**Finding the biaxial strain in the (0001) plane that gives BaTiO3 (R3m) a target band gap**

I wanted to find the biaxial strain in the (0001) plane at which the band gap of BaTiO3 (R3m) reaches 2.87 eV, within 0.01 eV, using revPBE calculations in Quantum ESPRESSO 7.5. My runs are restricted to a fixed set of settings, namely -2, -1, 0, +1 and +2 %.

At 0 %, the first result was 2.81 eV. The value is below the target. To find the direction, I tried +1 %, which gave 2.85 eV.

That moved toward the target but fell short. Going further, to +2 %, gave 2.87 eV. The result lies within the tolerance of the target, so no further runs are needed.